The question is which biaxial strain in the (001) plane brings the in-plane stress of TaMo3Se2S6 (Pm) to 4.9 GPa, within 0.5 GPa. Each run uses PBE+D3(BJ) in VASP. Runs can be made at -2, -1, +1 and +2 % and at no other settings.

The first run, at -1 %, gives -2.6 GPa. The current value is too low. As more stretching needs more tensile stress, the search steps to +1 % and obtains 2.4 GPa. A linear estimate from the last two runs puts the target near +2.0 %. The closest setting, +2 %, yields 4.7 GPa. That meets the target of 4.9 GPa within tolerance. The search stops here, after three runs.